Calculations with PET-OMAD-S in UPET locate the share of Ti replaced by Nb that brings the lattice parameter c of TiSiGe (F222) to 8.6680 Å, within 0.0020 Å. The computed data cover only the settings 0, 8.33, 12.5 and 25 %.

Initially, at 0 %, the value is 8.6189 Å. Since the result at the extreme setting was already too low, the search continues on the one remaining side with 12.5 %, which gives 8.6441 Å. A straight line through the last two runs reaches the target at about 24.4 %, and the nearest available setting, 25 %, gives 8.6688 Å. This is within the tolerance of the target, and the search ends.